For 11 films with (11-20) faces, the aim was to find one with an ionisation energy of 5.133 eV, within 0.070 eV. The ionisation energy was obtained one candidate at a time, with rVV10 in VASP. Structural relaxation had been carried out beforehand with PBEsol.

The table below gives the band gap for each candidate, as obtained in earlier calculations.

```
candidate	crystal structure	film	band gap (eV)
ZnPbPN(11-20)	P3m1	3.8 Å	0.49
CuCl(11-20)	wurtzite	7.5 Å	1.35
GaAuTeSe(11-20)	R3m	8.6 Å	0.81
LiTaO3(11-20)	R3c	10.3 Å	3.47
RbLaS2(11-20)	R-3m	8.5 Å	2.47
Ti2SiO3(11-20)	–	8 Å, Si at the surface	0.39
Zn3Hg2S5(11-20)	R3m	7.8 Å	1.44
MgS2(11-20)	R-3m	9.8 Å	1.10
YAlInN3(11-20)	P3m1	9.7 Å	0.47
In4BiSbP2(11-20)	–	9 Å, Bi at the surface	0.77
In2SbP(11-20)	–	9 Å, Sb at the surface	0.83
```

Among films with (11-20) faces, earlier results indicate that the ionisation energy is mostly higher where the band gap is larger. This served as a guide in the search.

The first candidate taken was In2SbP(11-20), and its ionisation energy came out as 4.921 eV. Too low, so the search moved to a larger band gap, choosing MgS2(11-20) at 1.10 eV. It gave 5.106 eV. This lies within the tolerance, and the search was stopped after two runs, with this crystal as the result.